Task: determine the share of P replaced by As for which the density of LiZnP (half-Heusler) equals 4.598 g/cm³ to within 0.050 g/cm³, using PBE calculations in Quantum ESPRESSO. Only 0, 25, 50, 75 and 100 % may be used as settings for the runs.

A first calculation at 50 % yields 4.158 g/cm³. Too low, but the direction cannot be judged from one point. A second run at 75 % gives 4.380 g/cm³. A straight line through the two latest results meets the target near 100 %, so the next run is at 100 %: 4.604 g/cm³. That is close enough to the target, so we stop here.